# Finding a crystal with a target mean nearest-neighbour distance among crystals of space group P4/mmm

The question here is which of 10 crystals of space group P4/mmm has a mean nearest-neighbour distance of 2.553 Å, within 0.020 Å. The mean nearest-neighbour distance was calculated with PBE in GPAW, for one candidate at a time.

The following table gives the known mean atomic mass of each candidate.

| candidate | mean atomic mass (u) |
|---|---|
| TiAlW2 | 111 |
| Ba2TiSnO6 | 54 |
| CoPdSi4 | 46 |
| Sr2TaBiO6 | 66 |
| CaOsSeO2 | 68 |
| IrRu | 147 |
| Ga2CoRu | 75 |
| Ca2TiNbO6 | 32 |
| Cs2TlAuI6 | 143 |
| TiAlRu2 | 69 |

Earlier results for crystals of space group P4/mmm show that those with a higher mean atomic mass mostly have a larger mean nearest-neighbour distance. We use this to guide the choice of candidates.

The search begins with TiAlW2. Its mean nearest-neighbour distance is 2.683 Å. This is above the target, so we turned to Ga2CoRu, whose mean atomic mass of 75 u is lower. Its result is 2.554 Å. With this result, the crystal is identified after two runs.